## Pressure as a control on the density of ZrTaPb2O6 (P4/mmm)

For ZrTaPb2O6 (P4/mmm), we search for the pressure that yields a density of 9.995 g/cm³ within 0.030 g/cm³, running PBEsol calculations in VASP 6.6.1. We restrict the runs to 0, 4, 8 and 12 GPa, and no intermediate settings are computed.

The search starts at 0 GPa, where the result is 9.456 g/cm³. The current result is too low, and pressure raises the density. The next run therefore uses 8 GPa and yields 9.839 g/cm³.

Drawing a straight line through the two latest results puts the target near 11.3 GPa. At 12 GPa, the closest setting on offer, the result is 10.014 g/cm³. This meets the target of 9.995 g/cm³ within the tolerance, so no further runs are needed.

The following table collects each run in turn, from first to last.

```
pressure (GPa)	density (g/cm³)
0	9.456
8	9.839
12	10.014
```